Screening crystals of two elements for a target volume per atom

This brief records a search among 12 crystals of two elements for a volume per atom of 21.41 Å³ (tolerance 0.80 Å³). Each candidate is calculated in turn with GPAW 26.7.0 at the BLYP+D3(BJ) level. The table below gives the known mean atomic mass for every candidate.

| candidate | mean atomic mass (u) |
|---|---|
| CdSe (wurtzite) | 96 |
| HfTe2 (CdI2 type) | 145 |
| SnSe2 (CdI2 type) | 92 |
| MoTe2 (P6_3/mmc) | 117 |
| CdTe (zinc blende) | 120 |
| NbC (rock salt) | 52 |
| SiC (wurtzite) | 20 |
| InTe (rock salt) | 121 |
| TiC (rock salt) | 30 |
| HfS2 (CdI2 type) | 81 |
| GaAs (zinc blende) | 72 |
| BP (zinc blende) | 21 |

Among crystals of two elements, a higher mean atomic mass has in earlier results mostly gone together with a larger volume per atom. The search makes use of this tendency. The search starts with HfTe2, and the result is 28.74 Å³. The value lies above the target. Moving to a lower mean atomic mass, the next choice is MoTe2 (mean atomic mass: 117 u), with the result 24.15 Å³. From the last two results, a straight line indicates a mean atomic mass of roughly 100 u. CdSe, whose mean atomic mass of 96 u is nearest among those left, gives 28.54 Å³. CdSe does not follow the expected trend: its result lies further from the target. This shows that mean atomic mass is not all that counts. The search continues. Since the value exceeds the target, the next candidate has a lower mean atomic mass. This is NbC (52 u), which yields 10.94 Å³. On a linear estimate from the last two results, a mean atomic mass of roughly 78 u is required. The nearest remaining candidate is HfS2, at 81 u, which yields 21.21 Å³. With this result inside the tolerance, the crystal is identified and the search stops.